The task is to bring the mean nearest-neighbour distance of WMoSeS3 (P3m1) to 2.437 Å, within 0.001 Å, by changing the biaxial strain in the (0001) plane. Each run is a PBE+D3(BJ) calculation in VASP. We can only run the calculation at -1.6, -0.8, 0, +0.8 and +1.6 %. No other settings are available.

The first setting is -1.6 %. It gives 2.416 Å.

With the value too low, and knowing that stretching a crystal usually moves its atoms apart, we choose 0 %. This run gives 2.426 Å.

The linear estimate from the last two runs is about +1.76 %. The closest setting we can use is +1.6 %. There the result is 2.437 Å.

The result lies within the tolerance of the target value. We stop.